We look for the biaxial strain in the (11-20) plane that brings the minimum direct gap of BeCd3Se2S2 (P3m1) to 1.74 eV (tolerance 0.01 eV), using HSE06@PBE in GPAW 26.7.0. All structures were relaxed with PBEsol before these calculations. Runs are possible only at -0.5, 0, +0.5 and +1 %.

At +1 %, the first result is 1.68 eV. The first run sits at an end of the available range, and its value is too low. This leaves settings on one side only. The next run uses +0.5 % and gives 1.74 eV. With this result inside the tolerance, the search ends. It takes two runs in all.